For Ga2TeSe (P6_3mc), the aim was to find the biaxial strain in the (0001) plane at which the minimum direct gap reaches 1.08 eV, to within 0.04 eV. The calculations were made with HSE06@PBE in GPAW. The crystal structures had been relaxed beforehand with r2SCAN+D3(BJ). Please keep in mind that the runs are restricted to -1.6, -0.8, 0, +0.8 and +1.6 %.

The calculation at -0.8 %, the first of the series, gave 1.25 eV. The result is too high, but a single run cannot indicate the direction. A second run at -1.6 % gave 1.45 eV. On a straight line through the two latest runs, the target falls at about -0.12 %. The run at 0 %, the closest available, gave 1.07 eV. With this result the target is met within the tolerance, after three runs.